Identification of a crystal with a specified surface energy among films with (110) faces

Among 15 films with (110) faces, the one with a surface energy of 3.2 J/m², within 0.1 J/m², is sought. The surface energy is calculated with PBEsol in GPAW 26.7.0 for one candidate at a time.

Below, each candidate is listed with its mean nearest-neighbour distance from earlier calculations.

```
candidate       crystal structure    film  mean nearest-neighbour distance (Å)
TaWMo(110)                   I4mm  11.2 Å                               2.6819
ScAl(110)               CsCl type  21.3 Å                               2.8895
ZnSiAs2(110)                I-42d   7.9 Å                               2.3561
CdTe(110)             zinc blende  11.4 Å                               2.7667
MgSe(110)             zinc blende  12.6 Å                               2.5326
NaInPtPb(110)               F-43m   9.7 Å                               2.8513
YScInN3(110)                 I4mm   7.0 Å                               2.2347
MnGaCo2(110)              Heusler   8.0 Å                               2.4019
SrSe(110)               rock salt  13.2 Å                               3.0251
TiN(110)                rock salt   4.5 Å                               2.0458
KNaLi2Te2(110)               Pmma   4.6 Å                               2.8146
Li2GaPd(110)                F-43m  12.8 Å                               2.5529
Cs2RbI3(110)               I4/mmm  11.3 Å                               3.6898
Fe2CoRh(110)               P4/mmm   6.1 Å                               2.4369
TiPdSi2(110)               Pmc2_1   8.8 Å                               2.4569
```

In earlier results for films with (110) faces, the surface energy is mostly lower when the mean nearest-neighbour distance is larger. The selection of candidates is based on this.

The first candidate is KNaLi2Te2(110), for which a surface energy of 0.3 J/m² is obtained. A smaller mean nearest-neighbour distance is sought in the next candidate because the last result lies below the target. This leads to TiN(110), with 2.0458 Å, which gives 3.1 J/m². This is within the tolerance around the target of 3.2 J/m², so this crystal is the one sought. The search is ended after two runs.